At what share of Se replaced by S does the volume per atom of HfPt2TeSe5 (Cm) come to 23.669 Å³, within 0.100 Å³? To find out, we ran r2SCAN+D3(BJ) calculations in VASP at several settings. Runs are only possible at the following settings: 0, 40, 60, 80 and 100 %.

Starting from 40 %, the result is 22.755 Å³. Since the value is too low and one point alone gives no direction, we try 80 % next, which yields 21.864 Å³.

That moved away from the target, so we turn around and try 0 %, which yields 23.712 Å³. The result is within the tolerance, which completes the search after three runs. Interpolated between the runs, the setting for exactly 23.669 Å³ comes out at about 1.8 %.

Below, each run mentioned in the text appears once, in the same order as it was made.

```
share replaced (%)  volume per atom (Å³)
40                                22.755
80                                21.864
0                                 23.712
```